Finding the biaxial strain in the (0001) plane at which TiMoGe2 (P-6m2) reaches a given density of states near the Fermi level

The question was which biaxial strain in the (0001) plane gave TiMoGe2 (P-6m2) a density of states near the Fermi level of 0.753 states/eV per atom, within 0.007 states/eV per atom. It was answered with calculations using optB88-vdW in CP2K. The set of settings at which runs could be made was restricted to 0, +0.8, +1.6 and +2.4 %.

The first run, at 0 %, gave 0.642 states/eV per atom. A value that was too low came from the first run, which had used the setting at the end of the range. The search therefore continued with +1.6 % on the only side left, and this run gave 0.734 states/eV per atom. The direction was right but the distance too short, so +2.4 % was tried next and gave 0.768 states/eV per atom. Between the neighbouring settings +1.6 % and +2.4 % the result crossed the target of 0.753 states/eV per atom, but neither setting gave a value within the tolerance, so no setting was found. The closest was +2.4 % at 0.768 states/eV per atom. On a straight line between the two results, the target was reached at about +2.05 %.